For Hf (hcp), the question is which thickness of a film with (10-10) faces gives a density of states near the Fermi level of 1.34 states/eV per atom, with a tolerance of 0.01 states/eV per atom. The runs use PBE in GPAW. Calculations are available only at 8.3, 11.1, 13.9 and 16.6 Å.

The first run, at 16.6 Å, gives 1.09 states/eV per atom. At the first setting, which lies at the edge of the range, the value was too low. The search continues on the only side left, with 11.1 Å, and the result is 1.30 states/eV per atom. The value came closer but not close enough, so the search continues further, at 8.3 Å. It gives 1.34 states/eV per atom. This meets the target of 1.34 states/eV per atom within the tolerance, which ends the search.

The table below lists all of these runs in the order in which they were made.

```
thickness (Å)  DOS within 0.2 eV of the Fermi level (states/eV per atom)
16.6                                                                1.09
11.1                                                                1.30
8.3                                                                 1.34
```